We search 10 crystals of space group I-4m2 for a formation energy of -3.616 eV/atom, allowing a tolerance of 0.100 eV/atom. Each candidate is treated individually with SIESTA at the WC level. The volume per atom of each candidate, known from earlier calculations, is listed below.

```
candidate	volume per atom (Å³)
Sc2AgAsSe2	27.1
SrGaCuP2	18.8
ZrHfO4	14.1
GeSb2Te2Se2	29.1
GeBi2Te2Se2	30.7
HfTiGe2O8	11.1
TiSi	15.6
BaGaCuP2	19.9
In3SbP2	28.7
InSi	21.2
```

For crystals of space group I-4m2, prior data suggest that the volume per atom and the formation energy rise together: a larger volume per atom mostly coincides with a higher formation energy. This relation is used to guide the search. We begin with In3SbP2, for which the formation energy comes out as -0.111 eV/atom. The result being too high, the search proceeds to ZrHfO4, whose volume per atom of 14.1 Å³ is smaller. It returns -3.605 eV/atom. This identifies the crystal sought, and no further candidates need to be examined.